Silicon-doped crystals that contain nitrogen selected by their substitution energy

The aim is to find, among 8 silicon-doped crystals that contain nitrogen, a crystal with a substitution energy of 2.13 eV, allowing 0.20 eV. Calculations with r2SCAN in VASP 6.6.1 are done for one candidate after another.

As a starting point, the following table gives the change in volume per atom of each candidate, taken from earlier calculations.

| candidate | crystal structure | defect | change in volume (%) |
|---|---|---|---|
| B4PN3 | Cm | Si-doped, cell of 32 atoms | 3.71 |
| Li3BN2 | P4_2/mnm | Si-doped, cell of 24 atoms | 5.89 |
| Al3Ga2In3N8 | P3m1 | Si-doped, cell of 48 atoms | −0.46 |
| TaBiSN2 | P-6m2 | Si-doped, cell of 30 atoms | −1.73 |
| Hf2Ti2CN3 | P4/mmm | Si-doped, cell of 32 atoms | 3.36 |
| Ga3AlN4 | P-43m | Si-doped, cell of 32 atoms | −0.07 |
| GaAl3N4 | Cm | Si-doped, cell of 32 atoms | −0.22 |
| Y2ScInN4 | R3m | Si-doped, cell of 32 atoms | −0.44 |

Among silicon-doped crystals that contain nitrogen, a larger change in volume per atom has mostly gone together with a higher substitution energy in earlier results, and the search makes use of this.

For Si-doped Y2ScInN4, the first candidate, the calculated substitution energy is 0.17 eV. Since the value is too low, we move to a crystal with a larger change in volume per atom, namely Si-doped Hf2Ti2CN3 at 3.36 %. Its result is 4.02 eV. Since the value is too high, we move to a crystal with a smaller change in volume per atom, namely Si-doped Ga3AlN4 at −0.07 %. Its result is 2.49 eV. Being above the target, this result leads us to Si-doped GaAl3N4, which has a smaller change in volume per atom of −0.22 %. The calculation returns 1.50 eV. After four runs, the search closes without finding the crystal it was looking for. Judging from the results and the guiding rule, that crystal should have a change in volume per atom somewhere between −0.22 % and −0.07 %, yet no remaining candidate lies in this interval. The nearest value obtained was 2.49 eV, for Si-doped Ga3AlN4.